# Identifying a crystal with a specified mean nearest-neighbour distance among crystals of space group P4/mmm

Among 14 crystals of space group P4/mmm, a crystal is sought whose mean nearest-neighbour distance lies within 0.0300 Å of 2.8874 Å. The mean nearest-neighbour distance is obtained candidate by candidate from PET-OMat-S calculations in UPET. For all candidates the mean atomic mass is available in advance. The values are as follows.

| candidate | mean atomic mass (u) |
|---|---|
| K3TaV2O9 | 36.3 |
| In2NiSn | 101.8 |
| TiVCo4Sn2 | 71.5 |
| ZrHfO4 | 55.6 |
| AlFe2Co | 49.4 |
| La3TiAl2O9 | 44.2 |
| In2CuRh | 99.0 |
| NiCuO2 | 38.6 |
| AlCo2Ir | 84.3 |
| Zr2AgPt | 121.3 |
| CaMgHf2P4 | 68.2 |
| CaCuO2 | 33.9 |
| Al5Co4Ru | 47.2 |
| MnCu3 | 61.4 |

Among crystals of space group P4/mmm, earlier results indicate that a higher mean atomic mass mostly goes with a larger mean nearest-neighbour distance. The selection of candidates is guided accordingly. The search started from AlCo2Ir, for which the calculated mean nearest-neighbour distance is 2.5073 Å. As the value is too low, the search moved to a higher mean atomic mass, taking In2NiSn (101.8 u). The outcome was 2.8693 Å. This crystal meets the requirement, and the search is accordingly closed.